# Dependence of the lattice thermal conductivity at 300 K of ZnTe (wurtzite) on pressure

The target is a lattice thermal conductivity at 300 K of 15.95 W/(m K) ± 0.20 W/(m K) for ZnTe (wurtzite). The pressure is varied, and each setting is evaluated with PET-OMAD-S in UPET. Runs can be carried out at 0, 1.5, 3 and 6 GPa and at no other settings.

An initial calculation at 0 GPa resulted in 17.14 W/(m K). A value that was too high was obtained with the first run, which used an extreme setting. Settings on one side only are left to be tried. 1.5 GPa was run next and yielded 16.75 W/(m K). A straight line through the last two runs reaches the target at about 4.6 GPa. The nearest available setting, 6 GPa, gave 12.56 W/(m K). A linear estimate from the last two results places the target near 2.4 GPa. The closest available setting is 3 GPa, which gave 15.91 W/(m K). With this result inside the tolerance, the search was concluded after four runs.

For reference, the runs described above are tabulated below in order of execution.

```
pressure (GPa)  lattice thermal conductivity at 300 K (W/(m K))
0                                                         17.14
1.5                                                       16.75
6                                                         12.56
3                                                         15.91
```